The aim is to find the strain along [110] under uniaxial stress at which the uniaxial stress of MgAlHC (P4/mmm) reaches -1.1 GPa, within 0.2 GPa. This is determined by a series of PBEsol calculations in Quantum ESPRESSO. Within this study, a crystal can be evaluated at -1.5, -0.75, +0.75 and +1.5 % only.

The search begins at +0.75 %, where the result is 1.1 GPa. So far the value is too high. It is known that more stretching needs more tensile stress. The search therefore moves to -1.5 %, and the result is -2.3 GPa. The last two results, joined by a straight line, point to about -0.71 %. Calculation at the nearest available setting, -0.75 %, returns -1.1 GPa. The target of -1.1 GPa is thereby met within the tolerance, and the search stops here.